### Search among crystals of space group Cmcm that contain oxygen for a target band gap

The aim is to identify which of 8 crystals of space group Cmcm that contain oxygen has a band gap of 2.79 eV within 0.20 eV. Candidates are calculated one after another with AM05 in SIESTA. The candidates are listed below together with their mean atomic mass, which is known beforehand.

```
candidate  mean atomic mass (u)
Na2SeO4                    27.0
LiTa2O5                    56.1
LiNb2O5                    34.1
LiTaO3                     47.2
SiO2                       20.0
MgTi2O5                    25.0
NaAuO2                     63.0
Na2SO4                     20.3
```

The choice of candidates is guided by earlier results for crystals of space group Cmcm that contain oxygen, in which a higher mean atomic mass mostly goes with a smaller band gap.

The search starts with LiNb2O5, which gives 0.00 eV.

The last result falls short of the target. A candidate with a lower mean atomic mass is therefore calculated: Na2SO4 (20.3 u), which yields 5.05 eV.

Drawing a straight line through the last two points, the target should sit near a mean atomic mass of 26.5 u. Na2SeO4 is nearest among those left, with 27.0 u, and comes out at 2.93 eV.

This crystal is therefore accepted as the one looked for, and the search is concluded.